Among 15 films that contain indium, one is sought whose electron affinity lies within 0.020 eV of 3.880 eV. Candidates are calculated one after the other, using PBE+D3(BJ) in SIESTA. The crystal structures had been relaxed with PBE before these calculations. The table lists the band gap of each candidate, taken from earlier calculations.

```
candidate,crystal structure,film,band gap (eV)
LiInTe2(11-20),P3m1,4.6 Å,2.1
InAs(110),zinc blende,17.5 Å,0.4
GaIn2As2N(100),I-4m2,4.0 Å,0.3
In5As2P3(010),Cm,8.6 Å,1.2
GaIn2Sb2As(010),Cm,6.7 Å,0.4
Al4InAs2P3(11-20),R3m,8.0 Å,1.3
In5As3P2(11-20),R3m,6.5 Å,0.7
Ga4InSb5(11-20),R3m,8.9 Å,0.7
InAlN2(100),Pna2_1,8.6 Å,1.0
In4SbAs3(11-20),P3m1,8.9 Å,1.0
MgAlInO4(11-20),R3m,5.0 Å,1.6
InCuSe2(110),I-42d,6.2 Å,0.9
GaInAs2(11-20),R3m,10.6 Å,0.8
Ga2In3As3P2(11-20),R3m,8.4 Å,1.2
Ga2InN3(010),Cm,5.0 Å,0.7
```

Earlier results for films that contain indium show that a larger band gap mostly goes with a smaller electron affinity. This guides the choice of candidates.

1. First candidate: InAlN2(100), with an electron affinity of 4.127 eV.
2. Too high. MgAlInO4(11-20) is chosen next for its larger band gap of 1.6 eV. The result is 3.881 eV.

This crystal is the one sought. The search ends.